At what share of Pd replaced by Ag does the lattice parameter a of MgPdSb (half-Heusler) reach 6.316 Å, within 0.010 Å? This is determined by calculations with PBEsol in ABINIT. Calculations are possible at 0, 25, 50, 75 and 100 % and at no other settings.

The initial run at 75 % gives a value of 6.417 Å. This is too high. One run does not show which direction to take, so a second run is made at 100 %. It gives 6.476 Å.

A linear estimate through the two latest runs gives about 32 %. The run at the nearest setting, 25 %, yields 6.321 Å. This agrees with the target of 6.316 Å within the tolerance. The search stops.